### Searching among sheets that contain sulfur for a crystal with a chosen electron affinity

The question here is which of 12 sheets that contain sulfur has an electron affinity of 5.06 eV, within 0.10 eV. The electron affinity is calculated for one candidate at a time with SCAN in VASP. The geometries entering the workflow had already been relaxed using PBEsol, not the method of the property calculations. The following table gives the band gap of the candidates, taken from calculations made earlier.

| candidate | band gap (eV) |
|---|---|
| ZrPtS4 | 1.1 |
| Ge2SeS | 1.2 |
| BiSbS3 | 0.8 |
| WMoS4 | 1.9 |
| GeSnSe3S | 0.5 |
| GeSnS4 | 1.2 |
| PtSnS4 | 1.6 |
| Sn2SeS | 1.1 |
| Hf4TiSnS12 | 0.8 |
| W2MoS6 | 2.0 |
| GeS | 1.5 |
| Hf2TiSnS8 | 0.9 |

For sheets that contain sulfur, a larger band gap has mostly been found together with a smaller electron affinity in earlier results. The search uses this to decide which candidate to calculate next. The search starts with Hf4TiSnS12, and the calculation gives 5.86 eV. This is too high, so the next candidate should have a larger band gap. The choice is Ge2SeS, whose band gap is 1.2 eV, and it gives 3.23 eV. The linear estimate from the last two results is a band gap of about 0.9 eV. Among those left, Hf2TiSnS8 lies closest (0.9 eV) and gives 5.69 eV. Since the result lies above the target, a crystal with a larger band gap is taken next: ZrPtS4, at 1.1 eV, which gives 5.12 eV. With this value the crystal meets the requirement, and no further candidates need to be calculated.